For 13 crystals of three elements, a maximum zone-centre phonon frequency without LO shift of 260.2 cm⁻¹ is sought, within 10.0 cm⁻¹. One candidate at a time is calculated, using PBE+D3 in SIESTA 5.4.2. Values of volume per atom from earlier calculations are available for all candidates. They are shown here.

| candidate | volume per atom (Å³) |
|---|---|
| Al5As3P2 (R3m) | 22.3 |
| KMgBi (P4/nmm) | 33.5 |
| Zn3CdF8 (Pm-3m) | 11.5 |
| Ca2AsCl (P3m1) | 29.8 |
| In2SeS (P-6m2) | 28.8 |
| In5AsP4 (I-4) | 26.8 |
| GaInS2 (P-6m2) | 24.5 |
| MgZnSe2 (R3m) | 24.8 |
| ZnHg2Te3 (Imm2) | 33.2 |
| MgZnO2 (Cmmm) | 12.7 |
| Al2AsP (R3m) | 22.1 |
| LaAlSi (I4_1md) | 22.4 |
| B2PN (Cm) | 9.8 |

Earlier results are available for crystals of three elements. They show that those with a larger volume per atom mostly have a lower maximum zone-centre phonon frequency without LO shift, and the candidates are chosen accordingly. First, LaAlSi is calculated. The result is 428.9 cm⁻¹. Too high a value is found. Next comes In2SeS, whose volume per atom is larger, at 28.8 Å³. The result is 273.8 cm⁻¹. From a straight line through the last two results, about 29.4 Å³ is expected for the volume per atom. Ca2AsCl is nearest among those left, with 29.8 Å³. It gives 253.6 cm⁻¹. The crystal sought has therefore been found.